At which pressure does the lattice parameter c of GeSb2Te4 (I-4m2) reach 11.9865 Å, within 0.0100 Å? We answer this with MACE-MPA-0 calculations in MACE. We can only run the calculation at the following settings: 0, 0.5, 1 and 2 GPa.

We start at 0.5 GPa and obtain 11.9251 Å. So far the result is too low. We know that pressure usually shortens the lattice parameters, and this tells us which side to move to. The next setting is 0 GPa, and it gives 11.9870 Å. That is within the tolerance, and the search ends here.